Using CP2K with PBE, the band gap is calculated for candidates from 9 crystals that contain indium, one at a time, until one reaches 3.34 eV within 0.10 eV. Each structure had already been relaxed with PBEsol, and these calculations were performed on the resulting geometries.

For each candidate, the mean atomic mass is available in advance, as follows.

```
candidate           mean atomic mass (u)
LiHf2InO6 (Pmm2)                   57.47
Zn3In2Pt3 (Pmm2)                  126.38
In4Au (C2/m)                      131.25
Y2ScInN4 (Cm)                      49.20
In3P2N (Imm2)                      70.07
Y3In2N5 (R-3m)                     56.64
ScInSiGeO7 (P1)                    33.86
YAl3Ga3InN8 (Pm)                   37.87
Y2Al3GaIn2O12 (R3)                 37.51
```

For crystals that contain indium, previous results indicate that the band gap is mostly smaller where the mean atomic mass is higher, and the search makes use of this.

A first calculation, for In3P2N, returns 0.00 eV.

This is too low, so a crystal with a lower mean atomic mass comes next: ScInSiGeO7, whose mean atomic mass is 33.86 u. It gives 3.38 eV.

That matches the target of 3.34 eV to within tolerance, so this crystal is the one sought, found after two runs.